Finding the pressure that gives LiBO2 (P2_1/c) a set lattice parameter c

Which pressure gives LiBO2 (P2_1/c) a lattice parameter c of 6.0714 Å, within 0.0400 Å? Runs with PBEsol in ABINIT settle it. Only 0, 2, 4 and 6 GPa are available as settings for the runs.

We start at 0 GPa and obtain 6.4366 Å. The current result is too high. Because pressure usually shortens the lattice parameters, the step goes to 4 GPa. It gives 5.9903 Å. The target lies between the results at 0 GPa and 4 GPa, so the next run is at 2 GPa: 6.1744 Å. No setting reaches the target 6.0714 Å within the tolerance. The target lies between the results for the neighbouring settings 2 GPa and 4 GPa, and the closer one is 4 GPa with 5.9903 Å. Linear interpolation puts the target at about 3.1 GPa.

Below are the runs described above, in order of execution.

| pressure (GPa) | c (Å) |
|---|---|
| 0 | 6.4366 |
| 4 | 5.9903 |
| 2 | 6.1744 |